PBEsol calculations in VASP locate the strain along [110] under uniaxial stress that gives Cr3Ir (Pm-3n) a transverse strain of -0.258 %, within 0.060 %. We can run calculations only at -1.6, -0.8, +0.8 and +1.6 %.

At -0.8 %, the first run yields 0.276 %. The current result is too high, and a crystal that is stretched in one direction usually shrinks across it. The search therefore tries +0.8 % next and obtains -0.274 %. That result meets the tolerance, and the search ends after two runs. Exactly -0.258 % falls at approximately +0.753 % when we interpolate between runs.